This memo tracks a search over 10 crystals of three elements. Target isotopically pure lattice thermal conductivity at 300 K: 23 W/(m K), within 3 W/(m K). Runs use PET-OMat-S in UPET, one crystal at a time. The candidates and their transverse speed of sound, as found in earlier calculations, are as follows.

```
candidate         transverse speed of sound (km/s)
ScInN2 (P-4m2)                                 3.0
Al3Sb2As (I-4m2)                               2.8
Al2SbP (P-4m2)                                 3.2
TiSiC2 (R3m)                                   4.4
B4P3N (P-43m)                                  7.6
Ca2PBr (R-3m)                                  2.7
Ga3Sb2P (Imm2)                                 2.6
AlGa2Sb3 (I-4m2)                               2.5
Sc2AlN3 (P-3m1)                                5.7
Ga2InN3 (I-4m2)                                3.7
```

Earlier results for crystals of three elements show that a higher transverse speed of sound mostly goes with a higher isotopically pure lattice thermal conductivity at 300 K. This guides the choice. First candidate: Ca2PBr. Its isotopically pure lattice thermal conductivity at 300 K is 2 W/(m K). Too low, so we look for a higher transverse speed of sound. Ga2InN3 has 3.7 km/s. It gives 85 W/(m K). The last two results, on a straight line, point to a transverse speed of sound of about 3.0 km/s. ScInN2 (3.0 km/s) is nearest and gives 56 W/(m K). Above target. Next candidate: Al3Sb2As, whose transverse speed of sound is lower at 2.8 km/s. Result: 28 W/(m K). Summary after four runs: the wanted crystal should have a transverse speed of sound from 2.7 km/s to 2.8 km/s. This estimate comes from the results and the search rule. No remaining candidate fits the interval. The best result was 28 W/(m K), for Al3Sb2As.